Question: at which share of Si replaced by Ge does the formation energy of Si3SnO8 (P2/m) reach −1.66 eV/atom, within 0.03 eV/atom? Answered by calculations with SevenNet-0 in SevenNet. Runs can be made only at 0, 33.3, 66.7 and 100 %.

At 0 %, the first run gives −2.30 eV/atom. Since the first run already sat at an end of the range and came out too low, every remaining candidate lies on one side of it. Next: 33.3 %. Result: −2.06 eV/atom. A straight line through the last two runs reaches the target at about 89 %. The nearest available setting is 100 %, which gives −1.64 eV/atom. This is within the tolerance, and the search ends.